## Finding the pressure that gives BAsO4 (I-4) a target density

Target: a density of 4.110 g/cm³ for BAsO4 (I-4), within 0.030 g/cm³. The setting varied is pressure, and each run is carried out with r2SCAN in VASP. Runs are possible at 0, 3, 6 and 9 GPa and at no other setting.

The search begins with a run at 0 GPa. The result is 3.606 g/cm³. Because pressure raises the density and the current value is too low, the workflow selects 3 GPa as the next setting. It returns 3.793 g/cm³.

Drawing a straight line through the two most recent points suggests about 8.1 GPa. The closest setting that can be used is 9 GPa, yielding 4.120 g/cm³. This lies within the tolerance, so the search ends.